Among 10 films that contain aluminium, I searched for the one whose electron affinity is 3.387 eV, with a tolerance of 0.040 eV. I calculated the electron affinity for each candidate in turn using HSE06@PBE in GPAW. All structures were taken from an earlier relaxation with LDA.

Earlier calculations give the band gap for every candidate. I list them below.

```
candidate	crystal structure	film	band gap (eV)
AlIn2As2P(010)	Cm	4.1 Å	2.4
InAlSb2(11-20)	R3m	11.1 Å	1.0
GaAlN2(11-20)	P3m1	9.4 Å	3.7
Al3As2P(100)	I-4m2	7.9 Å	1.9
GaAlP2(100)	P-4m2	9.6 Å	1.6
Al3GaO6(0001)	–	9 Å, Ga at the surface	5.7
Al2InSb2As(100)	I-4m2	8.6 Å	1.2
Al4As3N(10-10)	–	14 Å, N at the surface	1.7
Al2Ga3P5(010)	Cm	7.7 Å	2.0
GaAl3As4(010)	Cm	8.0 Å	2.3
```

Among films that contain aluminium, a larger band gap mostly goes with a smaller electron affinity, according to earlier results. This helped me decide which candidate to try.

I started with Al3GaO6(0001), which gave 1.818 eV.

Since the result was below the target, I moved to a smaller band gap and tried AlIn2As2P(010) (2.4 eV), which gave 3.385 eV.

This crystal is the one I was looking for, so the search ended there.